# How the pressure must be set to reach the wanted density in Ta6NbC7 (R-3m)

Find the pressure that brings the density of Ta6NbC7 (R-3m) to 13.605 g/cm³ within 0.020 g/cm³. Calculations use MACE-MPA-0 in MACE. The runs are restricted to 0, 3, 6 and 9 GPa, and no other settings are available.

At 0 GPa the result is 13.360 g/cm³. At present the value is too low. It is known that pressure raises the density, so the search moves to 6 GPa. This gives 13.566 g/cm³. Continuing in the same direction, at 9 GPa the result is 13.665 g/cm³. The target of 13.605 g/cm³ falls between the results for 6 GPa and 9 GPa, which are adjacent settings, yet neither result is within the tolerance. We therefore report the closest, 6 GPa, at 13.566 g/cm³. Linear interpolation between the two places the target at roughly 7.2 GPa.